Goal: find which of 12 crystals that contain strontium has a transverse speed of sound of 3.7 km/s, within 0.1 km/s. We calculate the transverse speed of sound one candidate at a time with PBEsol in VASP. The table lists the mean nearest-neighbour distance of every candidate, taken from earlier calculations.

```
candidate          structure  mean nearest-neighbour distance (Å)
SrCaMg2O8                P-1                               1.7262
SrCrO3      cubic perovskite                               2.0493
Sr2BIN2                 R-3m                               2.0859
SrPbS2                P4/mmm                               2.9649
Sr3PbO                 Pm-3m                               2.7748
BaSrHfGeO6             F-43m                               2.1104
SrNiO2                P4/mmm                               2.0692
NaSr2AsI2              P-6m2                               3.1696
SrSe2                 I4/mcm                               2.6686
SrAu2Si2              I4/mmm                               2.6409
SrInSn              P6_3/mmc                               3.0505
SrSnO3      cubic perovskite                               2.2003
```

Among crystals that contain strontium, a larger mean nearest-neighbour distance mostly goes with a lower transverse speed of sound, according to earlier results. The search uses this to pick candidates. First candidate: Sr3PbO. Its transverse speed of sound comes out at 2.5 km/s. Too low. We pick BaSrHfGeO6 with a smaller mean nearest-neighbour distance of 2.1104 Å and obtain 3.8 km/s. This crystal fits 3.7 km/s, so the search closes after two runs.